Among 14 crystals that contain boron, you look for a formation energy of −1.1814 eV/atom, with a tolerance of 0.0700 eV/atom. The calculations run one by one in MACE 0.3.16 with MACE-MPA-0+D3(BJ). The mean atomic mass is known for all candidates and appears in the following table.

```
candidate,structure,mean atomic mass (u)
NaBH8O7,P-1,9.1
SrSc2B2O7,R32,25.9
AlB7As8,Fmm2,43.9
B6Sb5N,P31m,57.3
B3SbP2,Cc,36.0
AlB3PN3,Pmm2,16.6
ScBN2,Pmn2_1,20.9
BSbN2,R3,40.1
B3PN2,Amm2,15.2
Al2B3PN4,Imm2,17.3
AlB5N6,P31m,13.8
GaB3P2N2,Pmm2,24.0
AlBN2,P-4m2,16.5
Al3InB2As4P2,C2,48.3
```

The choice follows a trend from earlier results for crystals that contain boron. Where the mean atomic mass is higher, the formation energy is mostly higher as well.

For Al2B3PN4, the first candidate, you obtain −0.8734 eV/atom. The result lies above the target. You move to a lower mean atomic mass and pick AlB5N6 (13.8 u), which yields −1.2237 eV/atom. The value is close enough to −1.1814 eV/atom, so this crystal is the answer.